**A step-by-step search among point defects in crystals that contain silicon for a target substitution energy**

We have 13 point defects in crystals that contain silicon. We want one with a substitution energy of 2.717 eV, give or take 0.100 eV. Each candidate is calculated separately with PBEsol in Quantum ESPRESSO 7.5.

Before we start, let us look at what is known. Earlier calculations provide the change in volume per atom of each candidate. The table lists them.

```
candidate    crystal structure                                                             defect  change in volume (%)
Si4SnC5                     Cm                                          B-doped, cell of 30 atoms                 1.043
SiO2                    P3_221                                          F-doped, cell of 27 atoms                 5.848
Ta6SiGe                   Pm-3                                         In-doped, cell of 32 atoms                 1.599
Si3GeO8                     C2                                         Al-doped, cell of 24 atoms                 4.526
WSiGe                     I4mm                                         Ga-doped, cell of 27 atoms                 0.001
Li2MgSi                  P-43m                                          N-doped, cell of 32 atoms                -1.954
SiGe4Sn3                 P-43m                                         Ga-doped, cell of 32 atoms                 0.375
SnSiO4                    Cmmm                                          N-doped, cell of 24 atoms                 0.997
CaPtSi3                   I4mm                                         Ba-doped, cell of 25 atoms                 2.306
ZnCuAgSiTe4                I-4                                         Ge-doped, cell of 32 atoms                 0.623
HfSiS                   P4/nmm  Ti-doped, −1% biaxial strain in the (001) plane, cell of 24 atoms                -0.652
NiSi2                 fluorite                                         Sb-doped, cell of 24 atoms                 4.227
Ge2SiN4                  I-42d                                         Ga-doped, cell of 28 atoms                 0.779
```

We can use earlier results for point defects in crystals that contain silicon. In these, a larger change in volume per atom usually comes with a higher substitution energy. So the change in volume per atom helps us choose.

Our first choice is Ga-doped SiGe4Sn3. For it we obtain -0.244 eV.

The value lies below the target. The next candidate should have a larger change in volume per atom. Al-doped Si3GeO8 has 4.526 %, and it gives 2.740 eV.

This is the crystal we were looking for. The search stops here.